# Search among crystals of space group Imm2 for a chosen longitudinal speed of sound

We searched 10 crystals of space group Imm2 for one with a longitudinal speed of sound of 3.1 km/s, to within 0.2 km/s. Candidates were calculated one after the other with PET-OMat-S+D3(BJ) in UPET 0.3.1.

From earlier calculations, the mean nearest-neighbour distance of each candidate is known. We list these values here.

| candidate | mean nearest-neighbour distance (Å) |
|---|---|
| AlGa4In2P7 | 2.401 |
| B3AsP2 | 1.962 |
| Al3AsP2 | 2.373 |
| AlGa4In2Sb7 | 2.698 |
| Ge3Sn3N8 | 2.002 |
| Ga3AsP2 | 2.371 |
| In3AsP2 | 2.566 |
| AlGa2Sb2As | 2.569 |
| Ga2B3PN4 | 1.761 |
| Cd2HgTe2S | 2.701 |

Earlier results for crystals of space group Imm2 show that those with a larger mean nearest-neighbour distance mostly have a lower longitudinal speed of sound. We use this to guide the choice of candidates.

The first candidate is AlGa4In2P7, whose longitudinal speed of sound comes out as 5.7 km/s. This is above the target, so we turned to Cd2HgTe2S, whose mean nearest-neighbour distance of 2.701 Å is larger. Its result is 3.1 km/s. With this result, the crystal is identified after two runs.